# Searching films with (11-20) faces for a target electron affinity

Among 11 films with (11-20) faces, we looked for an electron affinity of 2.6 eV, within 0.1 eV. The electron affinity was computed with PBE in SIESTA 5.4.2 for one candidate at a time. All structures were first relaxed with PBEsol. The table below lists the band gap of each candidate from earlier calculations.

```
candidate          crystal structure    film  band gap (eV)
YScAlN3(11-20)                  P3m1   6.4 Å           1.38
MgGaInO4(11-20)                  R3m   6.7 Å           1.86
AlN(11-20)                  wurtzite   7.8 Å           2.85
ScAlO3(11-20)                    R3c  10.1 Å           3.90
AlAuO2(11-20)                   R-3m   5.8 Å           0.82
ZnHgSe2(11-20)                  P3m1   4.1 Å           2.38
In3As2P(11-20)                  P3m1   6.4 Å           0.51
Al2SbP(11-20)                    R3m  18.5 Å           0.33
Cd4As2S(11-20)                  P3m1  11.1 Å           0.61
AlGaIn3As5(11-20)                R3m   6.3 Å           0.42
Al2GaP2N(11-20)                 P3m1   5.5 Å           0.61
```

The choice of candidates followed a trend from earlier results for films with (11-20) faces. In these, the electron affinity mostly falls as the band gap rises. For ZnHgSe2(11-20), the first candidate, the electron affinity is 3.5 eV. The value is too high. The next candidate, ScAlO3(11-20), has a larger band gap of 3.90 eV and gives 2.6 eV. This is the crystal that was sought.